We look among 13 crystals of space group R-3m that contain sulfur for one with a mean nearest-neighbour distance of 2.33 Å, within 0.02 Å. The mean nearest-neighbour distance is calculated for one candidate at a time, with SevenNet-l3i5+D3(BJ) in SevenNet 0.13.0.

We already know the mean atomic mass of all candidates. The table shows it.

```
candidate  mean atomic mass (u)
In2S3                        65
KBiS2                        78
HfS2                         81
GaS                          51
Sb2S3                        68
ZrHf3S8                      74
Cs2CdS2O6                    49
Bi2Te2S                     141
Bi2Se2S                     122
Zr3HfS8                      59
KYS2                         48
Bi2S3                       103
Bi2TeS2                     122
```

In earlier results for crystals of space group R-3m that contain sulfur, a larger mean nearest-neighbour distance mostly comes with a higher mean atomic mass. Candidates are chosen with this in mind.

1. The search begins with Bi2S3, which gives 2.78 Å.
2. Since the value is too high, we try GaS. Its mean atomic mass of 51 u is lower. The result is 2.34 Å.

It meets the target within the tolerance. The search ends after two runs.